**A target formation energy among crystals of space group Pm**

We look among 12 crystals of space group Pm for one whose formation energy is -0.8279 eV/atom, to within 0.0300 eV/atom. Each candidate is calculated separately with r2SCAN+D3(BJ) in GPAW 26.7.0.

For each candidate we already have the mean atomic mass:

```
candidate    mean atomic mass (u)
ScTaS6                      52.28
TaNbW2Se3S5                 86.56
VWMo2S8                     56.93
GaIn3TeSe3                  97.34
W2Sn2SeS7                   75.71
W3MoTe2Se6                 114.71
InSb3Te6                   124.57
Hf2P3I3                    103.83
VWMo2Te8                   120.62
VWMo2Se8                    88.20
WMoTeSe2S                   99.57
NbWSe2S2                    83.13
```

The choice is guided by earlier results for crystals of space group Pm, in which a higher mean atomic mass mostly meant a higher formation energy.

The first run, for W2Sn2SeS7, gives -0.4240 eV/atom. Too high. So next a crystal with a lower mean atomic mass: ScTaS6, whose mean atomic mass is 52.28 u. It gives -1.2374 eV/atom. The last two results, on a straight line, point to a mean atomic mass of about 64.08 u. VWMo2S8 is closest with 56.93 u and gives -0.8976 eV/atom. After three runs, the search ends without a match. The rule behind the search, together with the results, puts the mean atomic mass of the wanted crystal between 56.93 u and 75.71 u, and no candidate we have not yet tried lies in that interval. The nearest result was for VWMo2S8, with -0.8976 eV/atom.